AlAg (WC type): determination of the strain along [0001] under uniaxial stress that yields a specified volume per atom

Calculations with PBEsol in SIESTA 5.4.2 were used to establish at which strain along [0001] under uniaxial stress the volume per atom of AlAg (WC type) comes to 16.45 Å³, with a tolerance of 0.01 Å³. Runs can be carried out at 0, +0.8, +1.6 and +2.4 % and at no other settings.

The search was started at +0.8 %, where a value of 16.37 Å³ was obtained. Because stretching a crystal usually gives it more volume, a result that is too low indicates on which side the next setting lies. +1.6 % was therefore run, giving 16.42 Å³. Joining the last two results by a straight line puts the target at roughly +2.08 %. At +2.4 %, the nearest available setting, the result was 16.45 Å³. The target of 16.45 Å³ is thereby met within the tolerance, and the search was stopped.